## Which of the crystals that contain nitrogen reaches the wanted band gap

Among 11 crystals that contain nitrogen, the one with a band gap of 0.20 eV, within 0.04 eV, was sought by calculating one candidate after another with PBE in SIESTA. The crystal structures used here had been relaxed beforehand with r2SCAN.

Each candidate's mean atomic mass, available before the search, appears in the table below.

| candidate | mean atomic mass (u) |
|---|---|
| AlGa2PN2 (I-4m2) | 38 |
| Hf2Al3C2N3 (Imm2) | 50 |
| RuMoCN (P3m1) | 56 |
| AlGaBN3 (P3m1) | 25 |
| Zr2Ta3NbN3 (Cm) | 96 |
| Ga7InN8 (Cmmm) | 45 |
| Si5PbN8 (R-3m) | 33 |
| In2SbN (R3m) | 91 |
| YSc2BN4 (I4/mmm) | 31 |
| YSc2AlN4 (I4/mmm) | 33 |
| Ti3Mo3C2N4 (P-3m1) | 43 |

For crystals that contain nitrogen, previous results indicate that the band gap is mostly smaller when the mean atomic mass is higher, and the search made use of this.

The first candidate is Hf2Al3C2N3, whose band gap comes out as 0.15 eV. Since the result lies below the target, the next candidate has a lower mean atomic mass. It is Ga7InN8, at 45 u, and it gives 0.21 eV. That matches 0.20 eV within the tolerance, so this crystal is the one being looked for.